## Matching a target formation energy within a set of crystals of space group Fm-3m

This search asks which of 12 crystals of space group Fm-3m reaches a formation energy of −0.95 eV/atom, within 0.10 eV/atom. The formation energy is computed for a single candidate at each step, with PET-MAD-S 1.6 in UPET 0.3.1.

We already have the mean atomic mass for all candidates, as listed below.

| candidate | mean atomic mass (u) |
|---|---|
| Li3WCl6 | 41.74 |
| Cs2InCuCl6 | 65.69 |
| Rb2PdF6 | 43.48 |
| Nb3Al | 76.43 |
| SnF3 | 43.93 |
| SiF3 | 21.27 |
| Cs2SeBr6 | 91.58 |
| PbF3 | 66.05 |
| GeF3 | 32.41 |
| TaMo3 | 117.20 |
| K2PbClF6 | 43.48 |
| ScTaPb2S6 | 83.27 |

Earlier results for crystals of space group Fm-3m show that those with a higher mean atomic mass mostly have a higher formation energy. We use this to guide the choice.

For GeF3, the first candidate, we obtain −2.40 eV/atom. That is too low, so the next candidate should have a higher mean atomic mass: ScTaPb2S6, with 83.27 u. It gives −1.01 eV/atom. This is close enough, so the search ends with this crystal after two runs.